Target for SiO2 (P3_221): a volume per atom of 13.59 Å³, within 0.02 Å³. I change the strain along [1-100] under uniaxial stress and calculate each setting with PBE in the unnamed code. For this, I am restricted to runs at 0, +1, +2 and +3 %.

Starting at 0 %, I get 13.38 Å³. The current value is too low, and stretching a crystal usually gives it more volume. That points me to +1 %, which came out at 13.48 Å³. The linear estimate from the last two runs is about +2.1 %. I used +2 %, the closest setting, and got 13.60 Å³. This is within tolerance, so the search ends after three runs.